GeO (P4/nmm): which pressure gives a volume per atom of 12.90 Å³, to within 0.02 Å³? Calculations with LDA in GPAW should answer this. The available settings are 0, 0.5, 1 and 1.5 GPa. No runs are possible between or beyond them.

Began at 0 GPa and got 13.03 Å³. The result is too high, and pressure lowers the volume per atom. Moved to 0.5 GPa accordingly, which gives 12.91 Å³. That meets the target of 12.90 Å³ within tolerance. No further runs needed.